**Pressure as a control on the volume per atom of Zr2N2O (I4/mmm)**

We ask at which pressure the volume per atom of Zr2N2O (I4/mmm) reaches 17.61 Å³, within 0.03 Å³, and answer this with calculations using PET-MAD-S 1.6 in UPET. Only the settings 0, 1.5, 3 and 4.5 GPa enter the calculations, so the answer must come from among them.

A first run at 0 GPa returns 17.79 Å³. The current result is too high, and pressure lowers the volume per atom. The next run therefore uses 1.5 GPa and yields 17.61 Å³. This meets the target of 17.61 Å³ within the tolerance, so no further runs are needed.